For Si4GeC5 (I-4), we seek the strain along [110] under uniaxial stress at which the mean nearest-neighbour distance equals 1.892 Å within 0.001 Å, using PBEsol calculations in GPAW. For reference, the available settings are -3, -2, -1 and 0 %, and no others.

Starting at 0 %, the calculation gives 1.897 Å. A value that is too high calls for a change of setting, and stretching a crystal usually moves its atoms apart. The next choice is -1 %, with a result of 1.892 Å. With this, the target of 1.892 Å is reached within the tolerance, and no further runs are needed.